YScAlN3 (Imm2): determination of the strain along [001] under uniaxial stress required for a specified band gap

This memo sets out a search for the strain along [001] under uniaxial stress giving YScAlN3 (Imm2) a band gap of 0.79 eV within 0.01 eV, using r2SCAN calculations in VASP. Runs are limited to 0, +1.2, +2.4 and +3.6 %, and no intermediate settings are available.

At +1.2 % the result is 0.91 eV. The result exceeds the target, but one run cannot show the trend. A second run at 0 % gives 0.96 eV. A straight line through the last two runs reaches the target at about +4.1 %. The nearest available setting is +3.6 %, which gives 0.79 eV. This is within tolerance of the target, so the search ends after three runs.

The following table summarises every run, in the sequence in which each was made.

```
strain (%)	band gap (eV)
1.2	0.91
0	0.96
3.6	0.79
```